This brief searches 9 crystals that contain indium for a minimum direct gap of 3.3 eV within 0.1 eV. Candidates are calculated one by one with PBE in CP2K. The table sets out the formation energy of every candidate, as known from earlier calculations.

```
candidate,structure,formation energy (eV/atom)
InPS4,I-4,-0.3852
InAg7O4,P2/m,-0.1432
ScInN2,Cmmm,-0.7856
GaInO3,R-3c,-1.5413
ZrAlIn2BO6,R3m,-2.1526
Al2InN3,P-3m1,-0.6006
Sc6AlInN8,Pmmm,-1.5561
YAl6InO12,P1,-2.7679
NbInO4,P2/c,-2.1963
```

In crystals that contain indium, as earlier results show, a smaller minimum direct gap mostly accompanies a higher formation energy. The search uses this as a guide.

Candidate one is ScInN2: 1.2 eV.

The last result is too low, so a crystal with a lower formation energy comes next: YAl6InO12, at -2.7679 eV/atom. It gives 3.6 eV.

As the value is above the target, NbInO4 is chosen next for its higher formation energy of -2.1963 eV/atom. It yields 3.3 eV.

Close enough to 3.3 eV, so this crystal is the one looked for.